Below, the share of Te replaced by Se is varied for TiSn3Te4S4 (C2/m) until its volume per atom lies within 0.2 Å³ of 27.9 Å³. The calculations were done in VASP 6.6.1 with r2SCAN. Keep in mind that runs exist for 0, 25, 50, 75 and 100 % only.

Starting at 75 %, we obtain 25.5 Å³. That is too low, and one run alone does not show which way to go, so a second run is made at 50 %. It gives 26.4 Å³.

A straight line through the last two runs reaches the target at about 8 %. The nearest setting available is 0 %, which gives 27.9 Å³. The result lies within the tolerance, and no further runs are needed.